We calculate the volume per atom of 13 crystals that contain copper one by one with r2SCAN in GPAW until one lands within 0.700 Å³ of 14.303 Å³.

We have the mean atomic mass for all candidates in advance, as listed here.

\begin{tabular}{lrr}
\hline
candidate & structure & mean atomic mass (u) \\
\hline
Al3NiCuPt & Amm2 & 66.38 \\
Cu3Pt2 & P-3m1 & 116.16 \\
CoCu2SiS4 & I-42m & 42.79 \\
Cd2Cu3AgGe2Te8 & C2 & 105.59 \\
Al6Cu2Rh & C2/m & 43.54 \\
TlCuTe2 & I-42d & 130.78 \\
CuRu2 & fluorite & 88.56 \\
Cu2H3ClO3 & R-3m & 23.73 \\
Zr2Cu & I4/mmm & 82.00 \\
Mg2Cu2SnSb & Pmn2\_1 & 69.36 \\
NaTiCuN2 & P-4m2 & 32.48 \\
Cu2Ag2TeSe & P4mm & 91.57 \\
Sc4CuAu3 & Im-3m & 104.28 \\
\hline
\end{tabular}

For crystals that contain copper, earlier results link a higher mean atomic mass to a larger volume per atom in most cases, and the search follows this trend.

1. Starting with Al6Cu2Rh, we obtain 16.361 Å³.
2. Above target. Next comes NaTiCuN2, with a lower mean atomic mass (32.48 u), and the result is 13.884 Å³.

This crystal meets the target of 14.303 Å³, so the search ends after two runs.